**The mean nearest-neighbour distance of Mg2Zn5O7 (R3m) as a function of biaxial strain in the (10-10) plane**

At what biaxial strain in the (10-10) plane would the mean nearest-neighbour distance of Mg2Zn5O7 (R3m) reach 1.9685 Å, within 0.0004 Å? Calculations with rigid-ion Morse in LAMMPS were used to find out. Only a fixed set of settings was available for the simulations: -0.5, 0, +0.5 and +1 %.

At 0 %, the starting point, the result was 1.9658 Å. With the current value too low, the search drew on a basic fact: stretching a crystal usually moves its atoms apart. Following it, the next run was made at +1 % and gave 1.9719 Å.

A linear estimate from the last two runs put the target near +0.44 %, so the run was made at +0.5 %, the closest setting available. It gave 1.9688 Å. With that, the target of 1.9685 Å was met, and the search stopped.

All of these runs are collected in the following table, in the order they were carried out.

| strain (%) | mean nearest-neighbour distance (Å) |
|---|---|
| 0 | 1.9658 |
| 1 | 1.9719 |
| 0.5 | 1.9688 |